In this protocol the biaxial strain in the (0001) plane is varied until the strain normal to the plane of MoSe2 (P6_3/mmc), calculated with MACE-MPA-0+D3(BJ) in MACE 0.3.16, matches 1.09 % within 0.10 %. Within the present set of calculations, the setting can take only the values -2, -1, +1 and +2 %, and values in between are not accessible.

The search opens with a run at -1 %, which gives 0.56 %.

As the current result is too low and a crystal that is stretched in a plane usually gets thinner across it, the search continues on the side this indicates, with -2 %. That run gives 1.11 %.

That is close enough to the target, so the search stops at this point, having taken two runs.

Interpolation between the results places the exact value of 1.09 % at about -1.96 %.